Matching a wanted electron affinity among films with (10-10) faces

Among 11 films with (10-10) faces, I looked for an electron affinity of 3.83 eV to within 0.10 eV, calculating one candidate at a time with PBEsol in GPAW 26.7.0. The structures themselves come from an earlier relaxation with r2SCAN. Earlier calculations already give the band gap of each candidate, and I have collected them in the table below.

| candidate | crystal structure | film | band gap (eV) |
|---|---|---|---|
| ZnO(10-10) | wurtzite | 5.7 Å | 1.3 |
| Cd3TeSe2(10-10) | P6_3mc | 11.4 Å | 0.9 |
| HgSe(10-10) | P3_121 | 9.8 Å | 1.2 |
| MgCd5SeS5(10-10) | P31m | 18.6 Å | 1.6 |
| SiC(10-10) | wurtzite | 10.7 Å, H-capped | 2.7 |
| KBiS2(10-10) | R-3m | 7.2 Å | 0.2 |
| CsCdBr3(10-10) | P6_3/mmc | 19.8 Å | 2.9 |
| ZnHgS2(10-10) | P6_3mc | 10.2 Å | 0.7 |
| BN(10-10) | wurtzite | 4.4 Å | 4.4 |
| KAlMo2O8(10-10) | P-3m1 | 9.7 Å | 0.5 |
| ZnSe(10-10) | wurtzite | 6.9 Å | 1.9 |

Among films with (10-10) faces, earlier results suggest that a larger band gap mostly goes with a smaller electron affinity. That gave me a way to choose.

I began with CsCdBr3(10-10) and got 2.88 eV. The value is too low, so the next candidate has a smaller band gap: ZnSe(10-10), at 1.9 eV, giving 3.86 eV. This is the crystal I was looking for, and the search ends after two runs.